This section determines the biaxial strain in its plane at which GaIn3Se3S (single layer) attains a mean nearest-neighbour distance of 2.519 Å, with a tolerance of 0.002 Å. All runs use LDA in GPAW. Calculations can be run only at the settings -2.4, -1.2, 0, +1.2 and +2.4 %.

The first run, at 0 %, gives 2.498 Å.

The current value is too low. Since stretching a crystal usually moves its atoms apart, the setting should move accordingly. The next run uses +2.4 %. Its value is 2.518 Å.

This lies within the tolerance. The search ends here.